Finding the biaxial strain in the (0001) plane at which AlGaCu2O4 (P-3m1) has a given band gap

Exercise: at which biaxial strain in the (0001) plane does the band gap of AlGaCu2O4 (P-3m1) reach 1.172 eV, within 0.007 eV? We answer this with calculations using PBE in the unnamed code. Calculations are available only at 0, +1, +2 and +3 %.

The first run is at 0 %. It gives 1.210 eV.
Step 2. The value from the first run is too high. That run used an end setting, so all remaining settings lie on one side of it. We take +1 % next. The result is 1.169 eV.
This is within the tolerance, so the search ends.